**Target mean nearest-neighbour distance for Cu3AsS4 (Pmn2_1): search over biaxial strain in the (001) plane**

The biaxial strain in the (001) plane is sought at which Cu3AsS4 (Pmn2_1) has a mean nearest-neighbour distance of 2.2172 Å, to within 0.0010 Å. The mean nearest-neighbour distance is calculated with PBEsol+D3(BJ) using SIESTA 5.4.2. Runs can be performed at -1.6, -0.8, 0, +0.8 and +1.6 %, and at no other setting.

Run 1 is made at 0 % and gives 2.2313 Å.
It is known that stretching a crystal usually moves its atoms apart. As the value was too high, the search moved to -0.8 %, and the result was 2.2247 Å.
A linear estimate based on the last two runs points to about -1.71 %, and the nearest available setting, -1.6 %, yields 2.2179 Å.
This is within the tolerance, and the search was stopped after three runs.